Determining the biaxial strain in the (0001) plane needed for a given mean nearest-neighbour distance of K2NaCl3 (P-3m1)

In this example we ask at which biaxial strain in the (0001) plane the mean nearest-neighbour distance of K2NaCl3 (P-3m1) reaches 3.056 Å, within 0.003 Å. We answer the question with calculations using PBE in VASP. The calculations can be carried out only at the following settings: -2.4, -1.2, 0, +1.2 and +2.4 %.

Our starting point is 0 %, which gives 3.044 Å. The value so far is too low. We know that stretching a crystal usually moves its atoms apart, so the next setting to try is +2.4 %. It gives 3.073 Å. A linear estimate from the last two runs places the target near +1.0 %. The closest setting we can use is +1.2 %, and there the result is 3.058 Å. This is within the tolerance of the target, so the search ends here after three runs.

The table below lists all the runs described above, in the order in which they were carried out.

| strain (%) | mean nearest-neighbour distance (Å) |
|---|---|
| 0 | 3.044 |
| 2.4 | 3.073 |
| 1.2 | 3.058 |